Among 11 crystals of space group P-43m, one with a minimum optical phonon frequency of 73 cm⁻¹ is sought. The tolerance is 1 cm⁻¹. Calculations use PET-OMAD-S in UPET and cover one candidate per run.

The mean nearest-neighbour distance of each candidate is known from earlier calculations. The values are listed below.

| candidate | mean nearest-neighbour distance (Å) |
|---|---|
| SiGe7 | 2.43 |
| Na2Zn3Te4 | 2.77 |
| NbCu3Te4 | 2.59 |
| TaCu3Te4 | 2.59 |
| Al4As3P | 2.41 |
| NbCu3S4 | 2.32 |
| Na3LiBr4 | 2.65 |
| NbCu3Se4 | 2.43 |
| Al4Sb3As | 2.56 |
| In4SbP3 | 2.60 |
| Ga4As3N | 2.20 |

For crystals of space group P-43m, earlier results link the mean nearest-neighbour distance to the minimum optical phonon frequency. A larger mean nearest-neighbour distance mostly means a lower minimum optical phonon frequency. Candidates are chosen accordingly. The first candidate is Na3LiBr4. Its minimum optical phonon frequency comes out as 31 cm⁻¹. The value lies below the target. So the next candidate should have a smaller mean nearest-neighbour distance. NbCu3S4 is chosen, at 2.32 Å. Its result is 87 cm⁻¹. A linear estimate from the last two results gives a mean nearest-neighbour distance of about 2.40 Å. The closest remaining candidate is Al4As3P, with 2.41 Å. Its result is 89 cm⁻¹. The step to Al4As3P went the wrong way. The mean nearest-neighbour distance is therefore not the only factor. Since the value is too high, Al4Sb3As follows. Its mean nearest-neighbour distance of 2.56 Å is larger. The calculation gives 71 cm⁻¹. The result falls short. The search moves to a smaller mean nearest-neighbour distance. The candidate is SiGe7, at 2.43 Å. The result is 73 cm⁻¹. Its value meets the target of 73 cm⁻¹ within the tolerance. The search stops with this crystal.